At which pressure does the density of ZnSnO3 (C2/m) reach 6.18 g/cm³, within 0.01 g/cm³? We answer this with a series of PBE calculations in VASP. Runs were possible at 0, 1.5, 3 and 6 GPa and at no other settings, which limits the question to these points.

Starting at 0 GPa, the calculation returns 6.03 g/cm³. The value so far was too low. Because pressure raises the density, the next run used 1.5 GPa, which gave 6.10 g/cm³. Drawing a straight line through the last two results places the target near 3.2 GPa. The run at 3 GPa, the nearest possible setting, gives 6.18 g/cm³. This lies within the tolerance, so the search ends here.

The table below lists every run described above, in the order in which it was made.

| pressure (GPa) | density (g/cm³) |
|---|---|
| 0 | 6.03 |
| 1.5 | 6.10 |
| 3 | 6.18 |